Among 13 crystals that contain indium, we look for one whose band gap comes to 0.316 eV, allowing 0.070 eV either way. We calculate the band gap with revTPSS in VASP, one crystal at a time. The crystal structures used here were relaxed beforehand with a different method, r2SCAN. Before we start, it helps to look at the known mean atomic mass of each candidate, listed below.

```
candidate           mean atomic mass (u)
Ga4In4AsP7 (Pm)                    64.37
InSb (zinc blende)                118.29
Mg3InAg4 (R-3m)                    77.40
In2BrCl (Amm2)                     86.25
KInS2 (R-3m)                       54.51
In2HgTe4 (Ama2)                   134.38
Al3Ga2InSb6 (Pm)                   88.81
In2Ag2Te3S (C2)                   107.53
YScIn2N4 (C2/m)                    52.44
InTlTe2 (I4/mcm)                  143.60
In2O3 (C2/m)                       55.53
Al2Ga3InAs6 (Cm)                   68.96
AlIn2SbAs2 (I-4m2)                 88.04
```

Earlier calculations on crystals that contain indium show a trend that guides our choice: crystals of this kind with a higher mean atomic mass mostly have a smaller band gap.

First we take In2BrCl, for which the band gap is 1.041 eV. Since the value exceeds the target, the next candidate should have a higher mean atomic mass. The calculation for InSb, whose mean atomic mass is 118.29 u, gives 0.000 eV. A linear estimate from the last two results suggests a mean atomic mass of about 108.56 u. Among the crystals still left, In2Ag2Te3S is nearest, at 107.53 u. Its result is 0.331 eV. We can stop here: this crystal meets the target of 0.316 eV.